**Finding the biaxial strain in the (0001) plane at which GaAlP2 (R3m) reached a chosen band gap**

The question was at which biaxial strain in the (0001) plane GaAlP2 (R3m) would have a band gap of 1.001 eV, to within 0.020 eV. Calculations with revTPSS in VASP were used to answer it. For the geometry, structures that had previously been relaxed with PBEsol were used. We were able to run the calculations at -3.6, -2.4, -1.2 and 0 % and at no other settings.

The search began at -1.2 %, with a result of 1.353 eV. The value was above the target. Since one run could not show the direction, a second run was made at 0 %, which gave 1.468 eV.

The change moved away from the target, so I went to the other side, to -3.6 %. It gave 1.014 eV. Since this lay within the tolerance, no further runs were needed, and three runs had been made in total.